The aim is to find the pressure at which the mean nearest-neighbour distance of Pb4TeSeS2 (Pmm2) reaches 2.808 Å, within 0.001 Å. This is determined by a series of rev-vdW-DF2 calculations in VASP. Calculations are available only at the following settings: 0, 1, 2 and 4 GPa.

A first calculation is made at 0 GPa and returns 2.830 Å. The result up to this point is too high. Given that pressure usually brings the atoms closer together, the setting 2 GPa is examined next. It gives 2.820 Å. The last two results, joined by a straight line, point to about 4.4 GPa. Calculation at the nearest available setting, 4 GPa, returns 2.808 Å. The result lies within the tolerance, so the search is concluded.